## Finding the biaxial strain in the (001) plane that gives ZrPtGe (half-Heusler) a target density

For ZrPtGe (half-Heusler), the density should come to 10.708 g/cm³, within 0.020 g/cm³. Calculations with PBEsol in VASP determine the biaxial strain in the (001) plane needed. Calculations are available only at the following settings: -4.5, -3, -1.5 and 0 %.

Starting at 0 %, the run gives 10.333 g/cm³. The value so far is too low. Since stretching a crystal usually lowers its density, the next run moves to -1.5 %, which gives 10.465 g/cm³.

A straight line through the last two runs reaches the target at about -4.3 %. The nearest available setting is -4.5 %, which gives 10.715 g/cm³. The result is close enough to the target of 10.708 g/cm³, and the search stops here.